The study seeks the biaxial strain in the (001) plane at which AlBN2 (Cm) has a band gap of 2.15 eV, within 0.01 eV. We run PBE in VASP to find it. Runs are available at -1, -0.5, 0, +0.5 and +1 % and at no other setting.

The search begins at 0 %, which gives 2.19 eV.

Too high so far. Lacking a direction from a single run, we calculate at -1 % and obtain 2.11 eV.

The linear estimate from the last two runs points to about -0.50 %, so we run at -0.5 %, the closest available setting. It yields 2.15 eV.

This falls inside the tolerance, and no further run is needed.